Which of the crystals that contain boron has the effective electron mass we need

Goal: find, among 10 crystals that contain boron, a crystal whose effective electron mass is 0.25 mₑ give or take 0.01 mₑ. Method: r2SCAN+D3(BJ), code: GPAW, one crystal per run. From earlier calculations we already know the minimum direct gap of every candidate. Here they are:

| candidate | structure | minimum direct gap (eV) |
|---|---|---|
| Al3BAs2P2 | P3m1 | 1.0 |
| Al2BAs2P | I-4m2 | 1.3 |
| BP | zinc blende | 3.6 |
| AlB3P4 | Imm2 | 1.2 |
| GaBP2 | P-4m2 | 1.0 |
| RbBe2BO3F2 | R32 | 7.0 |
| Al3B5N8 | Amm2 | 3.1 |
| B3AsP2 | I-4m2 | 1.2 |
| LiBe2BO3F2 | R32 | 7.4 |
| BN | zinc blende | 9.6 |

Earlier results for crystals that contain boron show that those with a larger minimum direct gap mostly have a larger effective electron mass. We use this to guide the choice among the candidates.

First up is Al3B5N8, with a result of 0.52 mₑ. Above target, so we go to Al3BAs2P2, whose minimum direct gap is smaller at 1.0 eV. Result: 0.17 mₑ. The linear estimate says a minimum direct gap of about 1.5 eV. We pick Al2BAs2P, whose minimum direct gap of 1.3 eV is the closest available, and obtain 0.37 mₑ. Too high. The next candidate is AlB3P4, with a smaller minimum direct gap of 1.2 eV, and it gives 0.25 mₑ. That meets the target of 0.25 mₑ within the tolerance, and the search stops here.